### Ga5As4P (Imm2): determination of the biaxial strain in the (001) plane that yields a specified band gap

For Ga5As4P (Imm2), the biaxial strain in the (001) plane was sought at which the band gap equals 0.74 eV to within 0.02 eV, using VASP 6.6.1 with PBEsol. The runs are restricted to the settings -1.5, 0, +1.5 and +3 %.

Starting at 0 % gave 0.66 eV. A value below the target was obtained, and one run alone gives no direction, so +3 % was tried next, with the result 0.25 eV. As the value moved away from the target, a setting on the opposite side, -1.5 %, was tried next, yielding 0.73 eV. With this result inside the tolerance, the search was concluded after three runs.